## Adjustment of share of Ca replaced by Cd to reach a set mean nearest-neighbour distance for CaF2 (fluorite)

The question was at which share of Ca replaced by Cd the mean nearest-neighbour distance of CaF2 (fluorite) would be 2.336 Å, with a tolerance of 0.001 Å. It was answered by runs with PBEsol in the unnamed code. At no setting other than 0, 25, 50, 75 and 100 % was a run possible.

The first run, at 100 %, gave 2.331 Å.

The value from the first run was too low, and that run had already used a setting at the limit of the range. This left settings on one side only. The run with 75 % gave 2.336 Å.

This lay within the tolerance, and no further settings were tried.